Looking for the right longitudinal speed of sound among crystals of space group Cmme

Calculations with PBEsol in VASP 6.6.1 are made one candidate at a time, to find which of 9 crystals of space group Cmme has a longitudinal speed of sound of 2.88 km/s, within 0.20 km/s.

For every candidate, the mean atomic mass is known in advance, as follows.

```
candidate  mean atomic mass (u)
Mg3SbAs                   53.92
CuAuO                     92.17
NaAgAu2O2                 92.80
NbMo                      94.43
WMoSi4                    65.36
LiAuO                     73.30
NaAuO                     78.65
Al2CoCu                   44.11
Mg3AsP                    35.76
```

For crystals of space group Cmme, earlier calculations suggest that the longitudinal speed of sound is mostly lower when the mean atomic mass is higher. The choice of candidates follows that trend.

The search starts with WMoSi4, which gives 7.73 km/s.

Too high, then. Next is NaAgAu2O2, whose mean atomic mass of 92.80 u is higher, and it yields 2.81 km/s.

This crystal fits, and the search ends here.